The task is to find the biaxial strain in the (0001) plane at which the strain normal to the plane of MgZnSn2O6 (R3) reaches 1.02 %, within 0.20 %, using rigid-ion Morse calculations in LAMMPS 22 Jul 2025. Only the settings -2.4, -1.2, +1.2 and +2.4 % were available for the runs.

The first run, at +2.4 %, gives -1.63 %.

It is known that a crystal that is stretched in a plane usually gets thinner across it. With the current value too low, this points to +1.2 %, and the result there is -0.84 %.

Linear estimation from the last two runs gives about -1.6 %. At -1.2 %, the closest setting available, the result is 0.88 %.

Here the target of 1.02 % is met within the tolerance, after three runs in total.

For reference, each run described above appears in the following table, in order of execution.

| strain (%) | normal strain (%) |
|---|---|
| 2.4 | -1.63 |
| 1.2 | -0.84 |
| -1.2 | 0.88 |